# Finding the biaxial strain in the (100) plane that gives Si2GeSnO8 (Cmm2) a desired strain normal to the plane

The aim here is to find the biaxial strain in the (100) plane at which Si2GeSnO8 (Cmm2) has a strain normal to the plane of -1.1 % to within 0.1 %. We address this with rigid-ion Morse in LAMMPS. Runs are available at -1.6, -0.8, +0.8 and +1.6 % and at no other settings.

At -0.8 %, the starting point, the result is 0.6 %. The value so far is too high. Since a crystal that is stretched in a plane usually gets thinner across it, the next run moved to +1.6 %, which gave -1.1 %. That result lies within the tolerance, and no further runs were needed. The search took two runs in total.